The question is at which biaxial strain in the (001) plane the volume per atom of TaC (rock salt) reaches 10.83 Å³, within 0.03 Å³. We answer it with r2SCAN calculations in VASP. Only the settings -1.6, -0.8, 0, +0.8 and +1.6 % can be used here, so any value in between has to be judged from these runs.

Starting at 0 %, we obtain 11.15 Å³. At this point the result is too high. It is known that stretching a crystal usually gives it more volume. Following that, the next run uses -1.6 %, and the value there is 10.84 Å³. This falls inside the tolerance, so no further runs are needed. In total the search took two runs.